Which biaxial strain in the (0001) plane gives Ti2SnC (P6_3/mmc) a maximum zone-centre phonon frequency without LO shift of 612 cm⁻¹? We accept any result within 2 cm⁻¹. To find out, we run PBEsol calculations in the unnamed plane-wave code. Only the following settings can be chosen for a run: -0.8, 0, +0.8 and +1.6 %.

At -0.8 %, the first calculation yields 639 cm⁻¹.

The first run sat at one end of the range of settings, and its result came out too high. That leaves settings on one side only. The next run, at +0.8 %, gives 618 cm⁻¹.

The last two runs define a straight line. That line hits the target near +1.26 %. We run at +1.6 %, the nearest setting, and obtain 607 cm⁻¹.

Between +0.8 % and +1.6 % there are no more settings to try. The target of 612 cm⁻¹ sits between their two results. Both results fall outside the tolerance. We report +1.6 % as the closest, with 607 cm⁻¹. A straight line through both results meets the target near +1.24 %.